### A target longitudinal speed of sound among crystals of space group R3

Using UPET and PET-OMat-S, the longitudinal speed of sound of 11 crystals of space group R3 is calculated one candidate at a time until a value of 6.8 km/s within 0.1 km/s is found.

Known values of mean atomic mass for all candidates are given in the following table.

```
candidate   mean atomic mass (u)
Al3GaS6                     34.3
Ni3SeO6                     35.1
ScFe2BiO6                   46.2
ScTiBi2O6                   60.7
HfMnNi2O6                   44.7
Ti2MnSnO6                   36.5
Al9CoNi5                    39.7
NiAuSn2                    123.3
Co3IrSi3Ge                  65.7
AlFeBi2O6                   59.7
LuFeBi2O6                   74.5
```

Earlier results for crystals of space group R3 show that those with a higher mean atomic mass mostly have a lower longitudinal speed of sound. For crystals of space group R3, this is used to guide the choice.

A value of 3.5 km/s is calculated for the first candidate, NiAuSn2.

With the result too low, ScFe2BiO6 is calculated next, as its mean atomic mass of 46.2 u is lower. The value obtained is 5.9 km/s.

As the last value lies below the target, Al3GaS6, with a lower mean atomic mass of 34.3 u, follows. It yields 6.9 km/s.

This result is close enough to 6.8 km/s, and the crystal is taken as the one sought. In total, three runs were made.